# Adjusting the volume per atom of Cs2SnCl6 (Fm-3m) by biaxial strain in the (001) plane

The biaxial strain in the (001) plane is varied until the volume per atom of Cs2SnCl6 (Fm-3m) equals 31.32 Å³ to within 0.05 Å³. Each run is a calculation with PET-MAD-S 1.6 in UPET 0.3.1. Runs can be carried out at -1.5, -0.75, 0, +0.75 and +1.5 % only.

Starting at 0 %, the value obtained is 31.90 Å³. At this stage the result is too high. It is known that stretching a crystal usually gives it more volume. The search therefore moves to -1.5 %, where the calculated value is 31.35 Å³. This is sufficiently close to 31.32 Å³, and the search concludes at this point.